A search over pressure for a chosen lattice parameter c of Rb5AgTe3 (P-62m)

This search concerned the pressure needed for Rb5AgTe3 (P-62m) to reach a lattice parameter c of 4.489 Å, within 0.040 Å. The lattice parameter c was calculated with r2SCAN, using the unnamed code. Runs were possible at 0, 1, 2 and 4 GPa and at no intermediate or further settings.

The first value obtained, at 1 GPa, was 5.034 Å. The result up to this point had been too high. As pressure usually shortens the lattice parameters, 2 GPa lay on the side that should correct this, and it gave 4.808 Å.

A linear estimate from the last two runs put the target at about 3.4 GPa, so the next run was made at the nearest available setting, 4 GPa. It gave 4.481 Å. This was within the tolerance, and the search ended there.